Which share of S replaced by Te gives PdPtSe2S2 (single layer) the lattice parameter a I want

This page records a search for the share of S replaced by Te that brings the lattice parameter a of PdPtSe2S2 (single layer) to 5.6594 Å (tolerance 0.0200 Å), using PET-OMAD-S in UPET. The only settings available for runs are 0, 25, 50, 75 and 100 %.

I began with 100 % and got 5.8428 Å. The next run uses 50 % and gives 5.6025 Å. I chose it because the first run, made at the extreme setting, gave a result that was too high, so only settings on one side were left. The runs at 50 % and 100 % bracket the target. At 75 %, which lies between them, the result is 5.7160 Å. Between 50 % and 75 % there is no further setting to try, and neither result is close enough to 5.6594 Å. The nearer of the two is 75 %, at 5.7160 Å. If the result changed linearly between them, the target would be reached near 63 %.